Among 12 crystals of three elements, the aim is to find one with an elastic constant C44 of 16.7 GPa, within 3.0 GPa. The elastic constant C44 is calculated with PET-MAD-S 1.6 in UPET, one candidate at a time. The volume per atom of every candidate is known from earlier calculations. The following table collects these values.

```
candidate,volume per atom (Å³)
Cs2NaF3 (P-3m1),21.558
Ga5InP6 (P3m1),21.112
ZnSnSb2 (I-42d),31.420
Ru4SiGe3 (R3),14.104
CuSbN2 (I-42d),13.218
TaVSi (P3m1),15.636
Zr2TiN (P6_3/mmc),17.013
VZn6Mo (P4/mmm),13.702
Mg5TeSe4 (I-4m2),27.728
MgCdSe2 (P-6m2),26.140
LiAgCl2 (R-3m),19.297
InAuSb2 (R3m),31.748
```

For crystals of three elements, the elastic constant C44 has mostly decreased as the volume per atom increased in earlier results. The choice of the next candidate follows this pattern.

First, CuSbN2 is examined. Its elastic constant C44 is 60.0 GPa.

The result is above the target. Moving to a larger volume per atom leads to Cs2NaF3, whose volume per atom is 21.558 Å³. The calculation gives 17.4 GPa.

This crystal is therefore the one sought, and the search ends.